This section determines the share of Te replaced by S for which GeTe (single layer) has a mean nearest-neighbour distance of 2.45 Å, with a tolerance of 0.01 Å. The calculations were done with GPAW 26.7.0 at the PBE level. Only the settings 0, 16.7, 50, 83.3 and 100 % can be run.

A first calculation at 0 % yields 2.73 Å. Because the first run was made at an end setting and gave a value above the target, the search can continue on one side only. The next run uses 16.7 % and gives 2.64 Å. The linear estimate is 52 %. The next run is therefore at 50 %, and it gives 2.51 Å. The last step went in the right direction but not far enough, so the next run is at 100 %. It gives 2.43 Å. A straight line through the last two points meets the target at about 87 %, so the next run is at 83.3 %, the nearest available setting. It gives 2.45 Å. This is within the tolerance, and the search ends.